Which biaxial strain in the (001) plane gives FeP2 (Pnnm) a maximum zone-centre phonon frequency without LO shift of 380 cm⁻¹, to within 3 cm⁻¹? Calculations with MACE-MPA-0 in MACE are used to find out. Consider only 0, +1.5, +3 and +4.5 %, since runs at any other setting are not possible here.

A first calculation at 0 % gives 414 cm⁻¹. At the outermost setting the value is too high. The remaining candidates all lie on one side, and the next is +3 %. This run gives 379 cm⁻¹.

The tolerance is satisfied, and the search is complete. The exact value 380 cm⁻¹ corresponds, by interpolation between runs, to about +2.91 %.